The task is to find a crystal with a density of 7.02 g/cm³, within 0.30 g/cm³. There are 10 crystals that contain ruthenium to choose from. We calculate them one by one with SevenNet-l3i5 in SevenNet. The mean atomic mass is already known for every candidate. The table lists it.

```
candidate  structure  mean atomic mass (u)
BaRu2As2      I4/mmm                    98
AgIrRu2         C2/m                   126
BaRu2SnO6     P4/mmm                    55
HfRuPb2O6     P4/mmm                    79
FeRu            C2/m                    78
ScRuBi2O6         R3                    66
TaNb2Ru2W       P4mm                   125
CoNi2Ru           Cc                    69
RuRe5          P-62m                   172
Al3NiRu2        Cmmm                    57
```

We choose the next candidate with a rule from earlier results. For crystals that contain ruthenium, the density is mostly higher when the mean atomic mass is higher.

1. We begin with AgIrRu2 and obtain 13.96 g/cm³.
2. This is too high. So we pick a crystal with a lower mean atomic mass: Al3NiRu2, with 57 u. It gives 7.16 g/cm³.

With this crystal the search is complete.